**Which of the crystals with the fluorite structure comes closest to the wanted maximum zone-centre phonon frequency without LO shift**

Among 10 crystals with the fluorite structure, one is sought whose maximum zone-centre phonon frequency without LO shift equals 288.30 cm⁻¹ to within 10.00 cm⁻¹. Candidates are calculated one by one with MACE-MPA-0 in MACE.

The volume per atom of each candidate is known from earlier calculations and is listed below.

```
candidate  volume per atom (Å³)
VO2                         9.2
BaF2                       20.9
TiF2                       11.7
TiCl2                      19.9
CeO2                       13.6
SnO2                       11.0
HgSn2                      29.8
CaF2                       14.1
TiO2                        9.4
NiCu2                      14.1
```

Previous results for crystals with the fluorite structure relate the two properties. Those with a larger volume per atom mostly have a lower maximum zone-centre phonon frequency without LO shift, and this directs the choice. Starting with SnO2, the result is 528.73 cm⁻¹. To bring the value down, a candidate with a larger volume per atom is taken: BaF2, at 20.9 Å³. The result is 241.75 cm⁻¹. The last two results, taken on a straight line, point to a volume per atom near 19.3 Å³. The next candidate is therefore TiCl2, at 19.9 Å³, which gives 241.04 cm⁻¹. Contrary to the expected tendency, TiCl2 lies further from the target than before. The volume per atom alone does not decide the outcome, and the search goes on. A value below the target calls for a smaller volume per atom. The choice is CaF2, whose volume per atom is 14.1 Å³, and its result is 287.89 cm⁻¹. This is the crystal sought. The search ends after four runs.